Which biaxial strain in the (001) plane gives CdF2 (fluorite) a band gap of 2.79 eV, within 0.01 eV? Runs with PBEsol in Elk 10.4.9 settle it. You can run the calculation at 0, +0.75, +1.5 and +2.25 %, but at no other setting.

The run at 0 % comes first and returns 2.94 eV. Since the first run, at an extreme setting, came out too high, the search can only move in one direction. +0.75 % is next and yields 2.90 eV. A straight line through the last two runs reaches the target near +2.81 %. The nearest available setting is +2.25 %, which gives 2.79 eV. That meets the target 2.79 eV within the tolerance. Search complete after three runs.